Finding the thickness of a film with (110) faces that gives GaN (zinc blende) a chosen mean nearest-neighbour distance

Using PET-OMat-S in UPET 0.3.1, we look for the thickness of a film with (110) faces at which GaN (zinc blende) reaches a mean nearest-neighbour distance of 1.9232 Å, allowing a deviation of 0.0008 Å. It is worth keeping in mind that the runs are limited to a fixed set of settings, namely 4.8, 6.4, 7.9 and 9.5 Å.

The search begins at 9.5 Å, where the value is 1.9250 Å.

Since the first run, made at the end of the range, gave a value that was too high, every setting that could lower it lies on the same side. We take 7.9 Å next and find 1.9229 Å.

This result is close enough to the target of 1.9232 Å, and the search stops after two runs.